# Target density in crystals of space group I4/mmm

The aim is to find which of 10 crystals of space group I4/mmm has a density of 8.35 g/cm³, within 0.20 g/cm³. The density is calculated for one candidate at a time with PBEsol in the unnamed code. For each candidate, the mean atomic mass is available in advance:

| candidate | mean atomic mass (u) |
|---|---|
| MnGaNi2 | 61 |
| HfTi2C3 | 52 |
| LiCd2P2 | 59 |
| Zr2Pb3O7 | 76 |
| La2NiO4 | 57 |
| TaAl2Ru | 84 |
| LaScP | 72 |
| K4Na2MnCl8 | 36 |
| Al3Os2 | 92 |
| InCuPd2 | 98 |

To steer the search, the trend from earlier results for crystals of space group I4/mmm is used. Where the mean atomic mass is higher, the density is mostly higher as well.

The search starts with K4Na2MnCl8, which gives 2.08 g/cm³. The value falls short of the target, so the search moves to a higher mean atomic mass. TaAl2Ru, at 84 u, gives 9.27 g/cm³. Joining the two most recent results by a straight line indicates a mean atomic mass of about 78 u. Among those left, Zr2Pb3O7 (76 u) lies nearest and gives 8.49 g/cm³. After three runs, Zr2Pb3O7 gives 8.49 g/cm³ and meets the target.